**Hunting for a particular volume per atom among crystals that contain aluminium**

Here the search runs over 9 crystals that contain aluminium: the aim is a volume per atom of 27.488 Å³, within 0.600 Å³, and each candidate is calculated on its own with PBEsol in VASP. What we do know beforehand is the mean atomic mass of every candidate, as follows.

<table>
<tr><th>candidate</th><th>structure</th><th>mean atomic mass (u)</th></tr>
<tr><td>AlIn2N3</td><td>Cmc2_1</td><td>49.8</td></tr>
<tr><td>Al4Ni3Cu2Ru</td><td>P3m1</td><td>51.2</td></tr>
<tr><td>Al2CdTe2Se2</td><td>C2</td><td>82.8</td></tr>
<tr><td>AlWS4</td><td>Cmmm</td><td>56.5</td></tr>
<tr><td>Al6Co2NiPtRh2</td><td>Imm2</td><td>61.6</td></tr>
<tr><td>Sc5AlN6</td><td>C2/m</td><td>28.0</td></tr>
<tr><td>Al3In2Sb2As3</td><td>Cm</td><td>77.9</td></tr>
<tr><td>Al3Ir</td><td>Cu3Au type</td><td>68.3</td></tr>
<tr><td>LaAlBi2O6</td><td>R3</td><td>68.0</td></tr>
</table>

Earlier results for crystals that contain aluminium show that those with a higher mean atomic mass mostly have a larger volume per atom as well, which helps to guide the choice.

1. The search opens with Al4Ni3Cu2Ru, and the result is 13.464 Å³.
2. The result falls short, pointing to a crystal with a higher mean atomic mass. We take Al2CdTe2Se2, at 82.8 u, and obtain 28.560 Å³.
3. A straight line through the last two results puts the target at a mean atomic mass of about 80.6 u. The nearest of the remaining candidates is Al3In2Sb2As3, at 77.9 u, and it gives 27.439 Å³.

That settles it: this is the crystal that meets the target of 27.488 Å³.